## Search for the number of layers that yields a specified electron affinity in ZnH2O2 (P-3m1)

The aim is to identify the number of layers for which the electron affinity of ZnH2O2 (P-3m1) equals 1.295 eV to within 0.007 eV. This is addressed by calculations with VASP 6.6.1 at the PBEsol+D3(BJ)+U level. The crystal structures were relaxed beforehand with r2SCAN+D3(BJ). Only the settings 1, 2, 3 and 4 layers could be sampled in the runs.

A first run at 2 layers gives 1.340 eV.

A second run is required because the first value lies above the target and a single point does not indicate the direction. At 3 layers, 1.299 eV is obtained.

Since the deviation from 1.295 eV is within the tolerance, this setting was accepted and the search was terminated after two runs.